The question addressed here is which biaxial strain in the (100) plane brings the in-plane stress of BaTiO3 (Amm2) to -3.2 GPa, to within 0.2 GPa, and it is answered by a series of revPBE calculations with SIESTA 5.4.2. Only the settings -2.4, -1.2, +1.2 and +2.4 % are admissible in the runs, which means that the search proceeds over these values alone.

The search opens with a run at -1.2 %, which gives -1.3 GPa. As the current result is too high and more stretching needs more tensile stress, the search continues on the side this indicates, with -2.4 %. That run gives -3.1 GPa. The target of -3.2 GPa is thus met within the tolerance, which concludes the search.